The task is to find, among 10 gallium-doped crystals, a crystal with a substitution energy of 1.9 eV, to within 0.2 eV. Each candidate is calculated separately with PBEsol in VASP 6.6.1.

The distance to the site's neighbours of each candidate has been calculated before. These results are collected below.

| candidate | crystal structure | defect | mean distance to neighbours (Å) |
|---|---|---|---|
| Si3Ge3N8 | P3 | Ga-doped, cell of 28 atoms | 1.89 |
| TaSi5C6 | P3m1 | Ga-doped, cell of 48 atoms | 2.00 |
| MgZnTe2 | P-4m2 | Ga-doped, cell of 32 atoms | 2.78 |
| AlMoB | Cmcm | Ga-doped, cell of 30 atoms | 2.33 |
| SiO2 | P3_121 | Ga-doped, cell of 27 atoms | 1.81 |
| Ti4AlAsC2 | P-6m2 | Ga-doped, cell of 32 atoms | 2.97 |
| LiTaGeO5 | C2/c | Ga-doped, cell of 32 atoms | 1.83 |
| Ti2ZnCdO6 | R3 | Ga-doped, cell of 40 atoms | 2.05 |
| SiGeO4 | C222_1 | Ga-doped, cell of 24 atoms | 1.82 |
| La2Zr2O7 | Fd-3m | Ga-doped, cell of 44 atoms | 2.02 |

Among gallium-doped crystals, a larger distance to the site's neighbours has mostly gone with a lower substitution energy in earlier results. This helps us decide which candidate to try.

Our first calculation is for Ga-doped Si3Ge3N8. The substitution energy is 1.2 eV.

That is too low, so next we pick a crystal with a smaller distance to the site's neighbours: Ga-doped SiO2, at 1.81 Å. It gives 5.8 eV.

The last two results define a straight line. It reaches the target at a distance to the site's neighbours of roughly 1.88 Å, so we take Ga-doped LiTaGeO5, with 1.83 Å. The result is 1.8 eV.

That value is near enough to the target, and we stop here with this crystal.